This section searches 16 crystals with the spinel structure for one whose formation energy equals -1.6725 eV/atom, allowing a deviation of 0.0900 eV/atom. Each candidate is calculated separately in SevenNet 0.13.0 with SevenNet-l3i5. Values of the mean nearest-neighbour distance, obtained in earlier calculations, are available for all candidates and are given below.

| candidate | mean nearest-neighbour distance (Å) |
|---|---|
| Zn2GeO4 | 1.90 |
| Ga2CdO4 | 2.06 |
| Mn2NiTe4 | 2.54 |
| Al2CuSe4 | 2.46 |
| LiTi2O4 | 2.02 |
| Cd2SiO4 | 1.87 |
| Mn2NiS4 | 2.25 |
| MgAl2Se4 | 2.57 |
| Cr2FeS4 | 2.24 |
| Cr2CuSe4 | 2.43 |
| Mn2NiSe4 | 2.37 |
| NaTi2O4 | 2.05 |
| Cr2CdS4 | 2.44 |
| Lu2HgS4 | 2.62 |
| MgGa2O4 | 2.00 |
| Mn2ZnS4 | 2.33 |

In selecting candidates, use is made of the observation, based on earlier results for crystals with the spinel structure, that a larger mean nearest-neighbour distance is mostly associated with a higher formation energy.

The search begins with NaTi2O4, for which the calculation gives -2.7454 eV/atom. Since the result falls short of the target, the next candidate is chosen with a larger mean nearest-neighbour distance. This is Mn2NiSe4, with a mean nearest-neighbour distance of 2.37 Å, and its calculation yields -0.3866 eV/atom. Drawing a straight line through the two most recent results, the target corresponds to a mean nearest-neighbour distance of roughly 2.20 Å. Among the candidates left, Cr2FeS4, with 2.24 Å, lies closest, and its calculation gives -0.5751 eV/atom. To lower the result, a candidate with a smaller mean nearest-neighbour distance is selected, namely Ga2CdO4 (2.06 Å). It yields -1.6363 eV/atom. This crystal is therefore the one that was sought, and the search ends after four runs.